Screening crystals of space group Pmm2 that contain lead for a target volume per atom

This section searches 12 crystals of space group Pmm2 that contain lead for one with a volume per atom of 26.537 Å³, within 0.800 Å³, calculating one candidate at a time with PET-OMat-S in UPET.

Already available for all candidates is the mean atomic mass, listed here.

```
candidate	mean atomic mass (u)
Si5Ge2PbC4	45
HgPbTeSe	154
BaMg2PbSb	103
TiTaPb2O6	74
ZrHfPb2S6	88
VPb2SbO6	68
Ge7Pb	89
Ge5Pb3	123
GeSnPbC	103
ScTaPb2O6	74
HfSnPb2S6	90
Pb6Te3Se2S	151
```

Since earlier results for crystals of space group Pmm2 that contain lead show a larger volume per atom mostly where the mean atomic mass is higher, the candidates are chosen with this in mind.

The first candidate is BaMg2PbSb, with a volume per atom of 30.943 Å³. With the value above the target, ZrHfPb2S6 is tried next for its lower mean atomic mass of 88 u. The result is 26.174 Å³. This is the crystal that was looked for, and the search ends here.